Candidates among crystals of three elements for a specified band gap

This brief looks among 13 crystals of three elements for one with a band gap of 1.1 eV, with a tolerance of 0.2 eV. Runs use LDA+U in SIESTA, one candidate at a time. The geometries come from an earlier relaxation with PBEsol.

Each candidate's mean atomic mass is known in advance. The table gives it.

| candidate | mean atomic mass (u) |
|---|---|
| SiC2O6 (C222) | 16.5 |
| CuCrO2 (C2/m) | 36.9 |
| BaMnO3 (R-3m) | 48.1 |
| HfTiO4 (Pmc2_1) | 48.4 |
| RbMnF3 (cubic perovskite) | 39.5 |
| NbCuO3 (R3c) | 40.9 |
| CdSO4 (Cmcm) | 34.7 |
| ZrTiO4 (I4_1md) | 33.8 |
| ZrTiO4 (Pmma) | 33.8 |
| K2NiF4 (I4/mmm) | 30.4 |
| NaMnF3 (cubic perovskite) | 27.0 |
| CaSO4 (Cmcm) | 22.7 |
| ZrSi2O6 (C222) | 27.0 |

Guide for the choice: in earlier results for crystals of three elements, crystals with a higher mean atomic mass have mostly had a smaller band gap. My first run is for SiC2O6. The band gap is 6.4 eV. Too high. I pick BaMnO3, with a higher mean atomic mass of 48.1 u, and get 1.2 eV. The result is close enough to 1.1 eV. I take this crystal as the answer.